## Which of the crystals that contain phosphorus has the wanted volume per atom

Which of 15 crystals that contain phosphorus gives a volume per atom of 17.7 Å³? We accept results within 0.6 Å³. Calculations use MACE-MPA-0 in MACE, one candidate at a time.

For all candidates, the mean atomic mass is known in advance:

```
candidate   structure  mean atomic mass (u)
Ga4SbAsP2          Cm                  67.2
WP               Pnma                 107.4
CaPd2P2        I4/mmm                  63.0
Ga5As3P2           Cm                  63.5
GaB2P3           Imm2                  30.7
Y3Sb2P           Immm                  90.2
GaPO4          Pmc2_1                  27.4
Li2MnCoP2       P-4m2                  31.6
MnRuP2         Pmn2_1                  54.5
K4ZnP2           R-3m                  40.5
AlSiP3           Pnma                  29.6
Al2P3H3O9      P6_3/m                  17.3
PbP            P4/mmm                 119.1
Al2Ga6As7P         Cm                  64.2
In6PN5           P31m                  65.8
```

Among crystals that contain phosphorus, a higher mean atomic mass mostly goes with a larger volume per atom. This comes from earlier results. It helps us pick the next candidate.

The first candidate is Y3Sb2P. Its volume per atom comes out as 27.4 Å³.

Too high. We move to a lower mean atomic mass and try MnRuP2 (54.5 u). The result is 12.5 Å³.

The last two results suggest, by a straight line, a mean atomic mass of about 67.0 u. Among those left, Ga4SbAsP2 is nearest with 67.2 u. It yields 23.6 Å³.

A straight line through the last two results puts the target at a mean atomic mass of about 60.4 u. Of the remaining candidates, CaPd2P2 comes nearest (63.0 u). It gives 17.0 Å³.

This is too low. So we pick a crystal with a higher mean atomic mass: In6PN5, at 65.8 u. It gives 17.4 Å³.

This is the crystal the search was after. It took five runs to find it.